A search among crystals of three elements for a chosen band gap

Among 12 crystals of three elements, I wanted to find one with a band gap of 5.376 eV, allowing 0.100 eV. Rather than calculating all of them, I computed the band gap with PBE0@PBE in GPAW 26.7.0 for one candidate after another. The geometries come from an earlier relaxation with rev-vdW-DF2. The candidates and their known mean atomic masses are as follows.

```
candidate         mean atomic mass (u)
Ga2BiBr (R3m)                      107
ZnSnO2 (P4/nmm)                     54
WCl2O2 (Pmc2_1)                     57
Zr2SeS3 (P3m1)                      60
Ge4Se3S (Pm)                        70
PtSn3Se8 (C2/m)                     99
Pb4Se3S (Pmm2)                     137
GeSnS2 (Pmc2_1)                     64
Sn2PbO3 (P4/nmm)                    82
Pb3SeO6 (P2_1/m)                    80
B3SbN2 (P31m)                       30
AlB3N4 (Pmm2)                       14
```

To choose among the candidates, I rely on a trend seen in earlier results for crystals of three elements: where the mean atomic mass is higher, the band gap is mostly smaller.

For GeSnS2, the first candidate, I obtain 1.891 eV.

As the value is too low, I went on to AlB3N4, whose mean atomic mass of 14 u is lower. The calculation gives 5.313 eV.

That matches the target of 5.376 eV, and the search among the crystals is complete.